Aim: among 11 crystals of space group Imm2, find one with a volume per atom of 17.43 Å³ (tolerance 0.60 Å³). Each candidate is calculated in turn with MACE-MPA-0, using MACE 0.3.16.

Candidates with their known mean atomic mass:

```
candidate,mean atomic mass (u)
AlIn2AsN2,59.9
LaScAl2O6,33.4
ZrHfPb2O6,78.0
Al7CoW4,81.9
VSi4C5,22.3
Ge2N2O,37.9
Nb2Sn2Pb4O13,69.5
Ga3Sb2P,80.6
CoNi2Si3Ge3,53.2
BaSrSb,115.6
TaNbWC3,82.3
```

For crystals of space group Imm2, a higher mean atomic mass has mostly gone with a larger volume per atom in earlier results. This guides the choice here.

Began with VSi4C5 and got 10.82 Å³.

Going to a higher mean atomic mass because the value is too low: Ge2N2O, mean atomic mass 37.9 u, result 14.12 Å³.

From a linear estimate the target should lie at a mean atomic mass of about 53.5 u. The nearest candidate still untried is CoNi2Si3Ge3, at 53.2 u, which gives 14.47 Å³.

Result below target. Next candidate AlIn2AsN2, whose mean atomic mass of 59.9 u is higher. It gives 17.54 Å³.

Match found: this is the crystal that was looked for. Search closed.